**Thickness of a film with (001) faces and the work function of TiSi2 (Fddd)**

The aim was to find the thickness of a film with (001) faces at which the work function of TiSi2 (Fddd) reached 3.723 eV, within 0.002 eV. Each run was a PW91 calculation in GPAW. The structures used here had first been relaxed with PBEsol. Runs were possible only at 6.4, 8.5, 10.6 and 12.8 Å.

At 6.4 Å, the first result was 3.809 eV. The value from the first run, made at the edge of the available settings, was too high. This left settings on one side only. 10.6 Å came next and gave 3.724 eV. This met the target within the tolerance. In all, two runs were made.